We look for the biaxial strain in the (001) plane that brings the density of Sc2SiGeO7 (Cm) to 3.72 g/cm³ (tolerance 0.01 g/cm³), calculating with PBEsol in VASP. Only the settings -3, -1.5, 0, +1.5 and +3 % are available for runs.

We start at 0 % and obtain 3.82 g/cm³. The value so far is too high. Since stretching a crystal usually lowers its density, the next setting is +1.5 %, which gives 3.77 g/cm³. From a linear estimate the target lies at about +3.0 %. Running at the nearest setting, +3 %, yields 3.72 g/cm³. With this result inside the tolerance, the search is complete.